# Search over pressure for a chosen lattice parameter c of Cd3Te2Se (I-4m2)

Which pressure gives Cd3Te2Se (I-4m2) a lattice parameter c of 18.672 Å, within 0.040 Å? Each run is a bond-order calculation in LAMMPS. Only the settings 0, 1.5, 3 and 4.5 GPa are open for runs.

Starting at 0 GPa, the result is 18.906 Å. The last result is too high, and pressure usually shortens the lattice parameters. The next run therefore uses 1.5 GPa and gives 18.667 Å. That is near enough to 18.672 Å, so the search ends after two runs.